## Searching single layers for a chosen electron affinity

In this example we search among 11 single layers. The goal is an electron affinity of 4.221 eV, within 0.080 eV. We run r2SCAN+rVV10 calculations in VASP, one candidate after another. The crystal structures were relaxed before these calculations. This was done with another method, rev-vdW-DF2. Before we start, let us look at what is known. Earlier calculations provide the band gap of each candidate. The table lists them.

```
candidate      band gap (eV)
Sc2Ge2Se5               1.14
WTeSe                   1.30
WS2                     2.01
WSe2                    1.74
BP                      1.11
VClO                    0.17
GeSe                    1.26
NiH2O2                  1.81
Ti2Tl2AsPSe10           1.15
MgIn2Se4                1.18
Ag2ReCl6                1.44
```

The band gap is a good guide here. For single layers, earlier results show that a larger band gap mostly means a smaller electron affinity. We choose candidates with this in mind.

1. We start with WTeSe. The calculation gives 3.699 eV.
2. The value lies below the target. The next candidate should have a smaller band gap. BP has 1.11 eV, and it gives 4.171 eV.

This is the crystal we were looking for. The search stops here.